We want the biaxial strain in the (001) plane at which CsOs2O6 (Fd-3m) has a strain normal to the plane of -1.8 %, with a tolerance of 0.2 %. Each run is a PET-OMAD-S calculation in UPET. Runs can be done at -3, -1.5, +1.5 and +3 %, and at no other setting.

The first setting tried is -1.5 %, which gives 1.1 %. At this point the result is too high. It is known that a crystal that is stretched in a plane usually gets thinner across it. Applying this, the next setting is +1.5 %, and the run gives -1.1 %. A straight line through the last two runs reaches the target at about +2.5 %. The nearest available setting is +3 %, and it gives -2.2 %. No available setting meets the tolerance. The settings +1.5 % and +3 % are neighbours, and the target of -1.8 % falls between their results. Of these, +3 % comes closest, with -2.2 %. Linear interpolation between them places the target at about +2.5 %.